Among 12 sheets that contain chlorine, the one with an ionisation energy of 6.8 eV, within 0.1 eV, is sought. The ionisation energy is calculated with PBEsol in VASP for one candidate at a time.

The band gap of each candidate, known from earlier calculations, is listed below.

```
candidate	band gap (eV)
TiCdBrCl5	1.820
AlCl3	5.585
ZnSnCl6	3.091
LaCl3	4.806
SrSbSe2Cl	0.296
ZnPbCl6	1.776
MnCdBr3Cl	1.661
ZnGeCl6	2.663
Mg2BrCl3	3.555
GeCl2	2.539
SbCl3	2.785
ZnSiCl6	3.851
```

Candidates are selected using a trend found in earlier results for sheets that contain chlorine: those with a larger band gap mostly have a higher ionisation energy.

The first candidate is SbCl3, for which an ionisation energy of 7.1 eV is obtained.

This result is above the target, so a crystal with a smaller band gap is taken next: GeCl2, whose band gap is 2.539 eV. It gives 6.8 eV.

The target is thereby met within the tolerance, and this crystal is taken as the one looked for.